Determination of the strain along [001] under uniaxial stress yielding a specified volume per atom for Mg2Si (antifluorite)

For Mg2Si (antifluorite), the strain along [001] under uniaxial stress that brings the volume per atom to 21.49 Å³ within 0.03 Å³ was sought through calculations with PBE in SIESTA. Results can be obtained at -1.5, 0, +1.5 and +3 %, and at no other settings.

The search was begun at +3 %, where 22.14 Å³ was obtained. Because stretching a crystal usually gives it more volume, a value that is too high indicates on which side the next setting should lie. Accordingly, 0 % was tried, with a result of 21.70 Å³. A linear estimate from the last two runs places the target near −1.4 %. The run was made at −1.5 %, the closest setting available, and gave 21.50 Å³. The value agrees with the target of 21.49 Å³ within the tolerance, and the search was therefore stopped after three runs.